The goal is a density of 11.96 g/cm³ for Ru (hcp), within 0.02 g/cm³, by adjusting the biaxial strain in the (10-10) plane. The runs below were done with PBE in VASP. Of all the settings one might want, only 0, +0.75, +1.5 and +2.25 % can actually be computed.

The first run, at 0 %, gives 12.20 g/cm³. So far the result is too high, and because stretching a crystal usually lowers its density, the search moves to +0.75 %. That run gives 12.07 g/cm³. Drawing a straight line through the last two points puts the target near +1.38 %. I used +1.5 %, the closest available setting, and got 11.95 g/cm³. That counts as a match for the target, and the search is finished after three runs.

To keep track, this table collects each run mentioned above in chronological order.

| strain (%) | density (g/cm³) |
|---|---|
| 0 | 12.20 |
| 0.75 | 12.07 |
| 1.5 | 11.95 |